## Screening of crystals that contain caesium for a given band gap

Objective: a band gap of 1.416 eV ± 0.200 eV among 12 crystals that contain caesium. Method: PBE in Elk, one candidate per run. Relaxation of the structures had been done separately with PBEsol. The known mean atomic mass of each candidate is listed below.

```
candidate                   mean atomic mass (u)
Cs2SnCl6 (Fm-3m)                            66.4
CsRbPtI6 (F-43m)                           130.5
CsPbBr3 (cubic perovskite)                 116.0
CsAgClF (P4/mmm)                            73.8
CsHgF3 (cubic perovskite)                   78.1
Cs2AgBiBr6 (Fm-3m)                         106.2
Cs2ClF (P4/mbm)                             80.1
CsCl (rock salt)                            84.2
Cs2SnI6 (Fm-3m)                            127.3
CsTlF2 (P4/mmm)                             93.8
Cs2LiInCl6 (Fm-3m)                          60.0
Cs3Bi (Fm-3m)                              151.9
```

The choice of candidates follows a trend seen earlier for crystals that contain caesium. Where the mean atomic mass is higher, the band gap is mostly smaller.

CsRbPtI6 is calculated first and gives 0.365 eV.

The result is too low. CsPbBr3, with a lower mean atomic mass (116.0 u), follows and gives 1.552 eV.

The value agrees with 1.416 eV within tolerance, which identifies this crystal as the one being searched for.